Suppose we need the volume per atom of W3MoSi7Ge (Amm2) to be 13.61 Å³, within 0.06 Å³. We find the biaxial strain in the (010) plane that achieves this by calculating with PBE in VASP at one setting after another. Runs were not possible at arbitrary settings. We could use -3, -1.5, 0, +1.5 and +3 % and no others.

A first run at 0 % returns 13.88 Å³. The result so far is too high. Since stretching a crystal usually gives it more volume, the next setting should lie on the side that corrects this, so we ran −3 %, which gave 13.27 Å³. A straight line through the last two runs reaches the target at about −1.3 %. The nearest available setting is −1.5 %, which gives 13.57 Å³. The value is within the tolerance, which completes the search after three runs.